The question is at which biaxial strain in the (001) plane the mean nearest-neighbour distance of CaIn2Si2 (P4mm) reaches 2.7692 Å, within 0.0008 Å. I answered it with PBEsol calculations in GPAW. The set of possible settings is fixed: -1, 0, +1 and +2 %.

I started at 0 %, which gives 2.7743 Å. So far the value is too high. The next setting follows from the fact that stretching a crystal usually moves its atoms apart, which points to -1 %. Its result is 2.7691 Å. With this result inside the tolerance, the search is complete after two runs.